**Progress on adjusting pressure to bring the lattice parameter c of MoP (WC type) to a target value**

Using PBEsol in GPAW 26.7.0, we search for the pressure that brings the lattice parameter c of MoP (WC type) to 3.164 Å, accepting any result within 0.001 Å. Only the settings 0, 1.5, 3 and 4.5 GPa are available for runs.

The search begins at 1.5 GPa, with a result of 3.171 Å. Our current value was too high. Physics helps here: pressure usually shortens the lattice parameters. That fixes the side of the next setting, 4.5 GPa, and the run there gave 3.164 Å. The value is within the tolerance, and we stopped the search at this point, after two runs in total.